# Screening crystals that contain tellurium by minimum direct gap

The task is to find which of 14 crystals that contain tellurium has a minimum direct gap of 1.20 eV, to within 0.10 eV. Calculations with SCAN+rVV10 in VASP 6.6.1 give the minimum direct gap of one candidate at a time. Earlier calculations supply the mean nearest-neighbour distance for all candidates, and the table below lists them.

| candidate | structure | mean nearest-neighbour distance (Å) |
|---|---|---|
| Cd2TeSe | I-42d | 2.69 |
| ScSiTe3 | P-31m | 2.56 |
| SiTe2 | I-42d | 2.52 |
| ZnTe | zinc blende | 2.62 |
| Te2C | rutile | 1.91 |
| MgTe | P4_2/mnm | 2.77 |
| NaIn3Sb2Te2 | P-4m2 | 2.84 |
| Cd2HgTe3 | Imm2 | 2.81 |
| CdTe | P3_121 | 2.83 |
| BeTe | P-3m1 | 2.45 |
| Sn4TeS7 | P3m1 | 2.60 |
| Mg2ZnCdTe4 | P3m1 | 2.74 |
| CdTe | wurtzite | 2.81 |
| Bi2Te3 | R-3m | 3.10 |

Earlier results for crystals that contain tellurium show that those with a larger mean nearest-neighbour distance mostly have a smaller minimum direct gap, and this guides the choice of the next candidate. For the first candidate, CdTe (P3_121), the calculation gives 0.56 eV. To raise the result, the next candidate is Sn4TeS7, whose mean nearest-neighbour distance of 2.60 Å is smaller. It gives 1.06 eV. Too low, so we pick a crystal with a smaller mean nearest-neighbour distance. The choice is SiTe2, at 2.52 Å, which gives 1.75 eV. The last two results, joined by a straight line, reach the target at a mean nearest-neighbour distance of about 2.58 Å. Next comes ScSiTe3, the closest left at 2.56 Å, which gives 1.17 eV. At 1.17 eV, ScSiTe3 lies close enough to 1.20 eV, and four runs complete the search.